This search asks which biaxial strain in the (001) plane gives HfNiSn (half-Heusler) a minimum direct gap of 1.66 eV, within 0.01 eV. The calculations are done with TASK in GPAW. The geometries used here come from an earlier relaxation with PBEsol. Runs can be done at 0, +1.2, +2.4 and +3.6 %, but not at any setting in between or beyond.

We start at 0 % and get 1.71 eV.

The first run used the setting at one end of the range, and its value came out too high. That leaves only settings on one side, so the next run uses +1.2 %. It gives 1.66 eV.

That meets the target of 1.66 eV. The search is complete after two runs.